For LiHF2 (R-3m), the biaxial strain in the (11-20) plane was sought at which the volume per atom equals 8.73 Å³ to within 0.03 Å³, using VASP with PBEsol. No settings other than 0, +1.5, +3 and +4.5 % are accessible in the calculations.

At +1.5 %, the first calculation yielded 8.57 Å³. Because stretching a crystal usually gives it more volume, a result that is too low indicates on which side the next setting lies. +4.5 % was therefore run, giving 8.95 Å³. A straight line through the last two runs reaches the target at about +2.8 %. The nearest available setting, +3 %, gave 8.75 Å³. The required value of 8.73 Å³ is reproduced within the tolerance. No further settings were tried.